Looking through crystals that contain selenium for a given maximum atomic spin moment

Using PBE+D3(BJ) in GPAW, we calculate the maximum atomic spin moment of 11 crystals that contain selenium one by one until a value of 0.936 μB, within 0.020 μB, is found.

The table below lists the volume per atom of each candidate, as known from earlier calculations.

| candidate | volume per atom (Å³) |
|---|---|
| Zr2HfVSe8 (C2/m) | 22.77 |
| V2TeSe3 (P3m1) | 20.02 |
| VWSe4 (P-6m2) | 19.55 |
| VGaSe2S2 (Pm) | 19.48 |
| Ti2VTe3Se3 (P3m1) | 22.50 |
| NbVSe4 (P-6m2) | 20.25 |
| VSn2Te3Se3 (P3m1) | 25.55 |
| VAlTe2Se2 (Pm) | 22.80 |
| NbVSe4 (P2/m) | 19.89 |
| NbV3Se4S4 (P3m1) | 18.43 |
| VSbSe4 (P-6m2) | 22.23 |

The search is guided by a trend seen in earlier results for crystals that contain selenium, namely that those with a larger volume per atom mostly also have a larger maximum atomic spin moment.

Starting with VGaSe2S2, we obtain a maximum atomic spin moment of 0.332 μB. We are below the target, so a crystal with a larger volume per atom comes next. For Zr2HfVSe8, with 22.77 Å³, the value is 1.223 μB. Drawing a straight line through the last two results, we expect the target near a volume per atom of 21.71 Å³. The closest remaining candidate is VSbSe4 (22.23 Å³), which yields 0.933 μB. With this value inside the tolerance, the search is complete after three runs, and this crystal is the one sought.